We want the biaxial strain in the (0001) plane that brings the mean nearest-neighbour distance of HfSn4Se10 (P-3m1) to 2.7450 Å, allowing 0.0020 Å either way. Calculations with rev-vdW-DF2 in VASP 6.6.1 settle this. The workflow supports runs at -1.5, -0.75, 0, +0.75 and +1.5 % and at no other settings.

The first run, at 0 %, gives 2.7290 Å. With the value too low at this point, the physics helps: stretching a crystal usually moves its atoms apart. Following that, the next setting is +0.75 %, which gave 2.7367 Å.

A straight line through the last two runs reaches the target at about +1.56 %. The nearest available setting is +1.5 %, which gives 2.7445 Å. This is close enough to the target of 2.7450 Å, and the search ends after three runs.

Below is the full list of runs described so far, in the order in which they were made.

| strain (%) | mean nearest-neighbour distance (Å) |
|---|---|
| 0 | 2.7290 |
| 0.75 | 2.7367 |
| 1.5 | 2.7445 |